This section describes a search for the thickness of a film with (11-20) faces that brings the work function of SrAl2 (P6/mmm) to 3.896 eV, within 0.005 eV. All runs use LDA in VASP 6.6.1. Prior to these calculations, all structures were relaxed with PBEsol. The set of admissible settings is restricted to 6.9, 9.3, 11.6 and 13.9 Å.

An initial calculation at 11.6 Å yields 3.880 eV.

The value falls short of the target, but one run alone does not indicate the direction of change. A second calculation at 9.3 Å gives 3.831 eV.

Reversing the direction of the search, the next run is made at 13.9 Å. It gives 3.893 eV.

This result is within the tolerance, and the search ends after three runs.